Candidates from a set of 12 aluminium-doped crystals that contain sulfur are calculated one at a time with PBE+D3(BJ) in VASP 6.6.1, until one shows a change in volume per atom of 0.96 % within 0.20 %. We collect the distance to the site's neighbours of the candidates, taken from earlier calculations, in the following table.

| candidate | crystal structure | defect | mean distance to neighbours (Å) |
|---|---|---|---|
| TiSn3Se4S4 | P3m1 | Al-doped, cell of 36 atoms | 2.560 |
| NbWS4 | P-6m2 | Al-doped, cell of 24 atoms | 2.435 |
| HfSn3SeS7 | Pm | Al-doped, cell of 24 atoms | 2.482 |
| Sn4Se3S5 | P3m1 | Al-doped, cell of 36 atoms | 2.467 |
| VMoTe2S2 | P-6m2 | Al-doped, cell of 24 atoms | 2.434 |
| ZrSnTeS3 | P3m1 | Al-doped, cell of 36 atoms | 2.468 |
| In4Se3S | P3m1 | Al-doped, cell of 32 atoms | 2.425 |
| NbMoS4 | P-6m2 | Al-doped, cell of 24 atoms | 2.436 |
| NbMo3S8 | Pmm2 | Al-doped, cell of 24 atoms | 2.415 |
| Sn2SeS3 | Cm | Al-doped, cell of 24 atoms | 2.470 |
| ZrSn2Se5S | P3m1 | Al-doped, cell of 36 atoms | 2.591 |
| TiSnSe2S2 | P2/m | Al-doped, cell of 24 atoms | 2.472 |

Earlier results for aluminium-doped crystals that contain sulfur show that those with a larger distance to the site's neighbours mostly have a smaller change in volume per atom, and this trend guides the choice among the candidates. A first calculation for Al-doped Sn2SeS3 gives -4.41 %. The value falls short of the target, and we choose Al-doped In4Se3S, whose distance to the site's neighbours is smaller at 2.425 Å. It gives -1.15 %. Since the result is too low, the next candidate has a smaller distance to the site's neighbours. For Al-doped NbMo3S8 (2.415 Å), we obtain 1.58 %. Search terminated without result. From the results so far and the search rule, the sought crystal should have a distance to the site's neighbours between 2.415 Å and 2.425 Å. None of the untried candidates falls in this interval. Closest value obtained: 1.58 %, for Al-doped NbMo3S8.